Using r2SCAN in GPAW 26.7.0, I searched for the biaxial strain in the (010) plane at which the calculated in-plane stress of IrRu3O8 (Cmmm) equals −7.3 GPa to within 1.0 GPa. Calculations can be carried out only at the following settings: -2, -1, +1 and +2 %.

I started the search at +1 %, which gave 6.7 GPa. It is known that more stretching needs more tensile stress. As my value so far was too high, I moved to −1 %, where the calculation gave −7.5 GPa. I consider the search complete at −1 %, where I obtain −7.5 GPa. In all, it required two runs. Between the computed settings, −7.3 GPa would be reached exactly at approximately −0.97 %.